The biaxial strain in the (001) plane is sought at which the volume per atom of NdFeSi (P4/nmm) reaches 19.287 Å³, within 0.050 Å³. This is answered by calculations with MACE-MPA-0 in MACE. The runs are limited to -4.5, -3, -1.5 and 0 %.

A first run at 0 % gives 19.377 Å³. -1.5 % is chosen next. The reason is that the current value is too high and stretching a crystal usually gives it more volume. The run at -1.5 % gives 19.144 Å³. Between -1.5 % and 0 %, no further settings are available. The target of 19.287 Å³ falls between their results, but neither is within the tolerance. The closer value, 19.377 Å³, is given by 0 %. By a straight line between the two results, the target would be reached at about -0.6 %.